## Finding the biaxial strain in the (001) plane that gives ZrO2 (rutile) a chosen static permittivity

In this search, the setting that changes is the biaxial strain in the (001) plane, and the goal is a static permittivity of 35.0 for ZrO2 (rutile), within 0.1. All runs use PBEsol in VASP. Only the following settings can be computed: -1, -0.5, 0, +0.5 and +1 %.

At 0 %, the starting point, the result is 35.5.

That is too high, and a single run does not show which way to move, so a second run is made at +1 %. It gives 37.3.

Drawing a straight line through the two most recent results points to about -0.28 %. We take the closest setting, -0.5 %, and get 35.0.

This result is within the tolerance, which brings the search to an end.